**Search over strain along [001] under uniaxial stress for a specified volume per atom of InCuSn2P4 (I-4)**

This memo sets out a search for the strain along [001] under uniaxial stress giving InCuSn2P4 (I-4) a volume per atom of 23.249 Å³ within 0.010 Å³, using PBEsol calculations in GPAW. Calculations can only be run at the following settings: -1.2, 0, +1.2 and +2.4 %.

We began at 0 %, which gives 23.067 Å³. With the current result too low, the search moves to +2.4 %, because stretching a crystal usually gives it more volume. The new value is 23.242 Å³. The result is within tolerance of the target of 23.249 Å³, and the search closes here.